**The minimum optical phonon frequency of YSc2N3 (P-3m1) as a function of strain along [0001] under uniaxial stress: work so far**

Using PBE in VASP, we search for the strain along [0001] under uniaxial stress that brings the minimum optical phonon frequency of YSc2N3 (P-3m1) to 147 cm⁻¹, accepting any result within 1 cm⁻¹. The setup allows runs at -2, -1, 0, +1 and +2 % only, and nothing in between.

The first run, at 0 %, gives 144 cm⁻¹. The value is below the target. With only one point we cannot yet see the direction, so the next run was at -2 %, giving 151 cm⁻¹. From a linear estimate through the last two points, the target lies near -0.9 %. We ran the closest available setting, -1 %, and obtained 148 cm⁻¹. That meets the target of 147 cm⁻¹ within the tolerance, which ends the search after three runs.